Finding the pressure that gives W2MoO9 (Cmmm) the density I want

The question is at which pressure the density of W2MoO9 (Cmmm) reaches 5.463 g/cm³, within 0.020 g/cm³, and RPBE calculations in SIESTA are used to find it. We can run the calculation at 0, 2.5, 5, 7.5 and 10 GPa and at no other setting.

The first run, at 10 GPa, gives 5.737 g/cm³. The value so far is too high, and since pressure raises the density, the next setting to try is 7.5 GPa, which gives 5.666 g/cm³. A straight line through the last two runs reaches the target at about 0.4 GPa. The nearest available setting is 0 GPa, which gives 5.433 g/cm³. Since the target falls between the values at 0 GPa and 7.5 GPa, 5 GPa was chosen as the next point, which yields 5.592 g/cm³. The target lies between the results at 0 GPa and 5 GPa, so the next run is at 2.5 GPa, in between, and it gives 5.515 g/cm³. Both 0 GPa and 2.5 GPa were run, and the target of 5.463 g/cm³ sits between their results, but neither is close enough to count. Of the two, 0 GPa is closer at 5.433 g/cm³. Drawing a straight line between the two results gives an estimate of about 0.9 GPa.